I searched 10 point defects in crystals that contain bromine for a defect formation energy of 1.7 eV, allowing 0.1 eV. The calculations were made with rVV10 in the unnamed plane-wave code, one candidate after another.

As a starting point, here are the maximum shifts of a host atom of the candidates from earlier calculations.

\begin{tabular}{lrrr}
\hline
candidate & crystal structure & defect & max. shift of a host atom (Å) \\
\hline
Mo2SBr2 & Cmcm & S vacancy (4-fold site), cell of 29 atoms & 0.2 \\
Ru2Br3Cl3 & Amm2 & Br vacancy (site 2 of 2), cell of 31 atoms & 0.2 \\
Mg2FeBr5Cl & P3m1 & Mg vacancy (next to 6 Br), cell of 35 atoms & 0.1 \\
BiBrO & P4/nmm & H interstitial, cell of 25 atoms & 0.6 \\
CrSBr & Pmmn & Cr vacancy, cell of 35 atoms & 0.2 \\
In2Bi2As3Br3 & – & Br vacancy (site 3 of 3), sheet, cell of 19 atoms & 1.6 \\
PbBr2 & P3m1 & Br vacancy (site 2 of 6), cell of 35 atoms & 0.3 \\
GaNiS2Br2 & Pmm2 & S interstitial, cell of 25 atoms & 1.2 \\
FeBr3 & R-3 & Fe vacancy, −2.4\% biaxial strain in the (0001) plane, cell of 31 atoms & 0.2 \\
ThCa2HfBr12 & Pmm2 & Br vacancy (site 3 of 8), cell of 31 atoms & 0.2 \\
\hline
\end{tabular}

To choose the next candidate, I relied on earlier results for point defects in crystals that contain bromine: those with a larger maximum shift of a host atom mostly show a lower defect formation energy.

The search began with the Br vacancy in ThCa2HfBr12, which gave 3.2 eV.

Since this exceeds the target, I turned to a crystal with a larger maximum shift of a host atom, namely the H interstitial in BiBrO (0.6 Å), and obtained 1.8 eV.

This is the crystal I was looking for, so the search ends here.